### Screening crystals that contain phosphorus for a target formation energy

Among 12 crystals that contain phosphorus, the search is for one with a formation energy of -0.5016 eV/atom within 0.0300 eV/atom, using MS1 calculations in VASP, one candidate at a time.

Each candidate's volume per atom, known from earlier calculations, appears in the following table.

| candidate | structure | volume per atom (Å³) |
|---|---|---|
| CdSiP2 | I-42d | 21.3 |
| MoP2 | Cmc2_1 | 14.6 |
| Cd2SiGeP4 | I-4 | 22.0 |
| SiPbP2 | I-42d | 22.7 |
| MgGeP2 | I-42d | 22.1 |
| Ta2V2Si4As3P | I4mm | 14.8 |
| MoP | rock salt | 15.0 |
| GePbP2 | I-42d | 24.0 |
| MoP2 | C2/m | 14.5 |
| MoP | Pnma | 14.4 |
| MoP | NiAs type | 14.4 |
| SiSnP2 | I-42d | 21.6 |

Guiding the choice is a trend seen in earlier results for crystals that contain phosphorus, where a larger volume per atom mostly goes with a higher formation energy.

1. First in line is CdSiP2, whose formation energy is -0.2177 eV/atom.
2. The value lies above the target, so the search turns to a smaller volume per atom and takes Ta2V2Si4As3P, at 14.8 Å³. This gives -0.4185 eV/atom.
3. With the result too high, MoP (Pnma) is chosen for its smaller volume per atom of 14.4 Å³. It yields -0.4893 eV/atom.

Its value matches the target of -0.5016 eV/atom within the tolerance, so the search ends here.